Which of 13 crystals that contain selenium has a band gap of 2.70 eV, within 0.10 eV? The band gap is calculated for one candidate at a time. The calculations use G0W0@PBE in VASP 6.6.1. A separate method was used for the structures. They were relaxed with PBE first. The table lists the mean atomic mass of each candidate. These values are already known.

```
candidate              mean atomic mass (u)
CdPbSe2 (P3m1)                       119.39
Zn4Te3Se (P3m1)                       90.41
Cs2Se (P6_3/mmc)                     114.93
GaInTl2Se4 (I-42m)                   113.65
NaLiSe (half-Heusler)                 36.30
Mg4Te3Se (P3m1)                       69.87
Li2TaNbSe6 (R3)                       76.16
NaLiSe2 (P6_3/mmc)                    46.97
MgZn2Se3 (P3m1)                       65.33
MgZnSe2 (P3m1)                        61.91
MgCd2SeS2 (P3m1)                      65.37
MgCd2Te2Se (P3m1)                     97.22
Be4Se3S (P-43m)                       38.13
```

Among crystals that contain selenium, a higher mean atomic mass mostly goes with a smaller band gap. Earlier results show this. We use it to pick the next candidate.

1. Start with Zn4Te3Se. The calculation gives 1.32 eV.
2. This lies below the target. A lower mean atomic mass should help. MgZnSe2 is taken next, with a mean atomic mass of 61.91 u. The result is 2.66 eV.

The search ends here. This crystal is the one sought.